## Looking through crystals of two elements for the right transverse speed of sound

Using Quantum ESPRESSO 7.5 with PBEsol, I went through 10 crystals of two elements one at a time to find one with a transverse speed of sound of 1.20 km/s, within 0.08 km/s.

Earlier calculations give the mean nearest-neighbour distance of every candidate, listed below.

| candidate | structure | mean nearest-neighbour distance (Å) |
|---|---|---|
| LaCu2 | P6/mmm | 2.677 |
| VPt | Pmma | 2.650 |
| LiCl | rock salt | 2.532 |
| TiMo | CsCl type | 2.707 |
| NiSi2 | fluorite | 2.334 |
| AgBr | rock salt | 2.837 |
| Ca3Ga | Fm-3m | 3.356 |
| MgAu | CsCl type | 2.820 |
| Cr3W | Fm-3m | 2.523 |
| ZrAs | rock salt | 2.703 |

For crystals of two elements, previous results show the transverse speed of sound is mostly lower where the mean nearest-neighbour distance is larger. We use this to pick the next candidate.

1. The first run is for NiSi2: 3.26 km/s.
2. The result is above the target, so the next candidate should have a larger mean nearest-neighbour distance. AgBr has 2.837 Å and comes out at 1.25 km/s.

This crystal fits the target of 1.20 km/s. The search ends here.